The task is to find the biaxial strain in the (001) plane at which LiPtSi (half-Heusler) has a minimum optical phonon frequency of 259.3 cm⁻¹, to within 0.8 cm⁻¹. Calculations with PBEsol, run in VASP 6.6.1, are used for this. Runs can be carried out at 0, +1, +2 and +3 %, and at no other setting.

The search starts at +2 %. The result there is 253.8 cm⁻¹. The target is higher than this. A second run, at 0 %, is needed to see in which direction to proceed, and it gives 263.7 cm⁻¹. A straight line through the last two runs reaches the target at about +0.9 %. The nearest available setting is +1 %, which gives 259.4 cm⁻¹. The target is reached within the tolerance after three runs, and the search ends here.